**Pressure required for a given density of Sb (R-3m)**

For Sb (R-3m), the pressure is varied until the calculated density equals 7.031 g/cm³ within 0.010 g/cm³. All runs use PBEsol+D3 in GPAW. Calculations are available only at the following settings: 0, 0.5, 1 and 2 GPa.

An initial run is made at 0 GPa and gives 6.958 g/cm³. The value so far is too low. Since pressure raises the density, the next run uses 0.5 GPa, which gives 7.027 g/cm³. The result is close enough to the target, and the search stops after two runs.